# Finding the shear strain between [001] and [100] that gives PtRu (P4/mmm) a chosen maximum zone-centre phonon frequency without LO shift

Calculations with PET-OMAD-S in UPET seek the shear strain between [001] and [100] at which the maximum zone-centre phonon frequency without LO shift of PtRu (P4/mmm) equals 213 cm⁻¹, within 1 cm⁻¹. Calculations are available only at 0, +1.12, +2.25 and +3.38 %.

The first run, at 0 %, gives 206 cm⁻¹. A result that is too low at an extreme setting leaves settings on one side only. The search therefore continued with +2.25 %. This run gave 210 cm⁻¹. A linear estimate from the last two runs puts the target near +3.9 %. The closest setting is +3.38 %, which gives 215 cm⁻¹. The search found no setting within the tolerance. The target of 213 cm⁻¹ falls between the results for +2.25 % and +3.38 %. No setting lies between these two. The best result is that for +3.38 %, 215 cm⁻¹. A linear estimate puts the target at about +2.9 %.